Searching crystals that contain cadmium for a wanted maximum zone-centre phonon frequency without LO shift

Using PBE in the unnamed code, we calculate the maximum zone-centre phonon frequency without LO shift of 11 crystals that contain cadmium, one at a time, until we find one at 577 cm⁻¹ within 20 cm⁻¹.

The table below gives the volume per atom for each candidate, taken from earlier calculations.

```
candidate,structure,volume per atom (Å³)
In4CdAs4Te,R3m,30.83
Cd3TeS2,P-3m1,23.28
SrCdPF,P4/nmm,20.69
ZnCdSn2O6,R3,12.68
Ba4ZnCdSn2,R-3m,37.65
Be3CdTe2S2,R3m,21.40
Li2CdGeSe4,I-42m,25.20
Cd2Hg3Te3Se2,Cm,33.93
GdCdHgPt,F-43m,21.82
Ti2Cd,I4/mmm,18.49
Cd2AgCCl,P4/mmm,18.87
```

When choosing among crystals that contain cadmium, it helps that a larger volume per atom has mostly gone with a lower maximum zone-centre phonon frequency without LO shift in earlier results for such crystals. We let this guide the search.

The first candidate is SrCdPF, and its maximum zone-centre phonon frequency without LO shift comes out at 294 cm⁻¹.

The value lies below the target, so we turn to ZnCdSn2O6, whose volume per atom of 12.68 Å³ is smaller. It comes out at 580 cm⁻¹.

This is the crystal that meets the target, found after two runs.